Objective: a transverse strain of -0.226 % ± 0.040 % for TaC (rock salt), reached by adjusting the strain along [111] under uniaxial stress. Method: PBE, run in CP2K. The available settings are limited to -1.5, -0.75, +0.75 and +1.5 %, and no runs are possible in between.

A first run at -1.5 % gives a value of 0.429 %. The result so far is too high, and a crystal that is stretched in one direction usually shrinks across it. On that basis the search continues with -0.75 %, which returns 0.213 %.

A straight line through the two latest points meets the target near +0.77 %, so +0.75 % is chosen. Result: -0.209 %. This agrees with the target within tolerance, which ends the search.